Sought: which of 8 crystals of space group P-6m2 has a Debye temperature of 292.46 K, within 10.00 K. The Debye temperature is calculated with PET-OMat-S in UPET 0.3.1, one candidate at a time.

Values of mean nearest-neighbour distance from earlier calculations are given for each candidate in the table below.

```
candidate   mean nearest-neighbour distance (Å)
Cu2SnBi                                    2.64
MgPb3                                      3.34
Ba2CuAuAs2                                 2.89
Mn6InSn                                    2.56
Mg2CrMoN4                                  2.09
Ta3WN4                                     2.22
HfW5N6                                     2.18
Mn3GaFe3Bi                                 2.55
```

Among crystals of space group P-6m2, a larger mean nearest-neighbour distance has mostly gone with a lower Debye temperature in earlier results. The choice is guided by this. For MgPb3, taken first, the Debye temperature is 79.54 K. The value lies below the target. A smaller mean nearest-neighbour distance is therefore sought, and Ba2CuAuAs2, at 2.89 Å, gives 223.10 K. A straight line through the last two results puts the target at a mean nearest-neighbour distance of about 2.67 Å. Of those left, Cu2SnBi comes nearest (2.64 Å) and gives 211.58 K. Contrary to the rule of thumb, the value for Cu2SnBi lies further from the target. Evidently more than the mean nearest-neighbour distance matters. The search proceeds. To bring the result up, Mn3GaFe3Bi is calculated next, with a smaller mean nearest-neighbour distance of 2.55 Å. It gives 290.11 K. This crystal is the one sought, and the search ends.